Share of Cd replaced by Zn as a handle on the longitudinal speed of sound of CdTe (zinc blende)

I looked for the share of Cd replaced by Zn that brings the longitudinal speed of sound of CdTe (zinc blende) to 3.45 km/s, within 0.03 km/s, using PBEsol in VASP 6.6.1. For reference, the setup only allows runs at 0, 25, 50, 75 and 100 %.

The first run, at 0 %, gives 3.21 km/s. That first value was too low, and because it came from the setting at the edge of the range, there's just one direction left to try. 50 % came next and gave 3.47 km/s. That's within the tolerance, so the search is done.